A search by electron affinity among films with (110) faces

We search 13 films with (110) faces for one whose electron affinity equals 3.084 eV within 0.100 eV. Each candidate in turn gets a calculation with rSCAN in VASP 6.6.1. We use crystal structures that r2SCAN relaxed beforehand. Earlier calculations give the band gap of each candidate, as the following table lists.

| candidate | crystal structure | film | band gap (eV) |
|---|---|---|---|
| ZnCu2GeSe2S2(110) | Pmn2_1 | 10.0 Å | 1.3 |
| Rb2NaCoF6(110) | Fm-3m | 6.1 Å | 1.0 |
| SiGeO4(110) | C222_1 | 14.9 Å | 4.9 |
| ZrSnS4(110) | Imma | 5.1 Å | 1.6 |
| Al4CO4(110) | Cmc2_1 | 9.6 Å | 0.3 |
| BeSe(110) | zinc blende | 20.1 Å | 2.8 |
| CdO(110) | zinc blende | 7.2 Å | 0.9 |
| TiO2(110) | P4_2/mnm | 16.2 Å | 2.0 |
| MgSe(110) | zinc blende | 6.3 Å | 3.1 |
| LaSO(110) | Cmce | 13.4 Å | 2.1 |
| Mg2Ge(110) | antifluorite | 11.2 Å | 0.4 |
| KCl(110) | rock salt | 6.6 Å | 4.9 |
| InSb(110) | zinc blende | 13.8 Å | 0.8 |

To choose among the candidates, the search uses what earlier results show for films with (110) faces, namely that a larger band gap mostly comes with a smaller electron affinity.

1. We begin with Al4CO4(110) and obtain 3.932 eV.
2. Since the value is too high, we choose Rb2NaCoF6(110), with a larger band gap of 1.0 eV. The calculation gives 5.353 eV.
3. With Rb2NaCoF6(110), the result departs from the target despite the rule of thumb, so the band gap alone does not settle it. Since the value is too high, we choose MgSe(110), with a larger band gap of 3.1 eV. The calculation gives 3.098 eV.

That matches the target of 3.084 eV, and the search stops after three runs.